Question: at what biaxial strain in the (100) plane does the density of Ba2TaAlO6 (P4/mmm) reach 7.73 g/cm³, within 0.02 g/cm³? I answered this with PBEsol calculations in Quantum ESPRESSO 7.5. There are no runs outside -2, -1, 0, +1 and +2 %, so intermediate settings cannot be checked.

First run, at 0 %: 7.52 g/cm³.

Current result: too low. Stretching a crystal usually lowers its density, so the correction points one way, and -1 % is the next run. It gives 7.62 g/cm³.

Fitting a line through the last two results puts the target near -2.1 %. I ran the nearest setting, -2 %: 7.73 g/cm³.

The target was 7.73 g/cm³, and this result is within the tolerance, which ends the search.

The table below lists every run from this procedure in the order it was carried out.

| strain (%) | density (g/cm³) |
|---|---|
| 0 | 7.52 |
| -1 | 7.62 |
| -2 | 7.73 |